Search among crystals of space group F-43m for a crystal with a given formation energy

Among 14 crystals of space group F-43m, a crystal with a formation energy of -2.9552 eV/atom, within 0.1000 eV/atom, was sought. Candidates were calculated one after another using PBE in VASP.

Values of mean atomic mass, available in advance for all candidates, are listed here.

```
candidate    mean atomic mass (u)
Ni2AgSn                      86.0
MnCoNiGe                     61.3
TiCu4W                       81.0
Ni5Au3Pd2B2                  93.2
NbNiWMo                     107.8
Ni2Cu3Pd5B2                  71.8
Li4NiF7                      18.3
Nb2AlCo                      67.9
ZnCuRh4O8                    47.8
La4InCo                     121.6
La4MgMn                     105.8
MnGaFePt                     93.9
NaLiZr4O8                    37.3
HgSO4                        49.4
```

Earlier results for crystals of space group F-43m showed that those with a higher mean atomic mass mostly had a higher formation energy. This guided the choice of candidates.

MnGaFePt was calculated first and gave -0.2674 eV/atom. The value was too high. The search moved to a lower mean atomic mass with NaLiZr4O8 (37.3 u), which gave -2.9205 eV/atom. This crystal was accepted as the one sought, which ended the search.